Question: at which biaxial strain in the (0001) plane does the band gap of GaAlN2 (P3m1) reach 2.89 eV, within 0.01 eV? We answer this with PBE+D3(BJ) calculations in ABINIT. Before these calculations, all structures had been relaxed with PBEsol. Only the settings -1, -0.5, 0, +0.5 and +1 % are available for runs.

At 0 %, the first calculation gives 2.91 eV. The value is above the target. To find the direction, a second run is made at +1 %. The result is 2.83 eV. The target lies between the results at 0 % and +1 %. So the next run is at +0.5 %, between them. It gives 2.89 eV. That is close enough to 2.89 eV. We stop after three runs.

The runs above are summed up in the next table. Rows follow the order of the runs.

```
strain (%)  band gap (eV)
0                    2.91
1                    2.83
0.5                  2.89
```